Finding the thickness of a film with (11-20) faces that sets the surface energy of CdSiN2 (R3m)

This search looks for the thickness of a film with (11-20) faces at which the surface energy of CdSiN2 (R3m) comes to 0.25 J/m², within 0.02 J/m². Each run uses PBE in GPAW. Only the values 4.8, 6.3, 7.9 and 9.5 Å can be sampled in the calculations.

We start at 4.8 Å. The result is 0.71 J/m². Run one used the outermost setting, and the value came out too high. The remaining settings are all on one side. The search moved to 7.9 Å. This run gave 0.35 J/m².

The step went the right way. Going further, to 9.5 Å, gives 0.25 J/m². This result lies close enough to the target of 0.25 J/m². The search stops after three runs.